Using PBEsol in VASP, we calculate the surface energy of 11 films that contain gallium one at a time until one reaches 1.976 J/m², within 0.020 J/m². The mean nearest-neighbour distance of every candidate is already known from earlier calculations and is collected below.

```
candidate         crystal structure    film  mean nearest-neighbour distance (Å)
GaSb(10-10)                wurtzite   3.7 Å                               2.6177
Al2Ga3Sb4As(010)                 Cm   6.4 Å                               2.5751
V4GaS8(001)                   F-43m  14.3 Å                               2.2565
AlGa2As2P(11-20)               P3m1   7.9 Å                               2.3876
Al2GaSb3(100)                  Imm2   8.7 Å                               2.6524
AlGa4P5(11-20)                  R3m   5.8 Å                               2.3360
Ga3AlN4(010)                     Cm   6.3 Å                               1.8567
GaIn4Sb5(100)                  Imm2   4.6 Å                               2.7195
AlGaSbAs(11-20)                P3m1   6.3 Å                               2.4992
GaInBiSb(11-20)                 R3m   9.1 Å                               2.7310
Al3Ga2AsP4(010)                  Cm   5.8 Å                               2.3509
```

Earlier results for films that contain gallium show that those with a larger mean nearest-neighbour distance mostly have a lower surface energy. This trend guides the choice among the candidates.

1. The search starts with AlGa4P5(11-20), whose surface energy is found to be 0.956 J/m².
2. As the value is too low, the next candidate should have a smaller mean nearest-neighbour distance. For Ga3AlN4(010), with 1.8567 Å, the calculation gives 1.983 J/m².

That crystal meets the target within the tolerance, so the search concludes here, having taken two runs.